At which thickness of a film with (101) faces does the density of states near the Fermi level of WSi2 (I4/mmm) come to 0.374 states/eV per atom, within 0.010 states/eV per atom? PBEsol calculations in VASP 6.6.1 were used to find out. The available runs covered 5.9, 8.9, 11.9 and 14.8 Å, and nothing in between or beyond.

At 8.9 Å, the initial run yielded 0.442 states/eV per atom.

This was too high. With only one run, the direction was not yet known, so a second run was made at 14.8 Å. It gave 0.369 states/eV per atom. The result met the target of 0.374 states/eV per atom within the tolerance, so no further runs were made.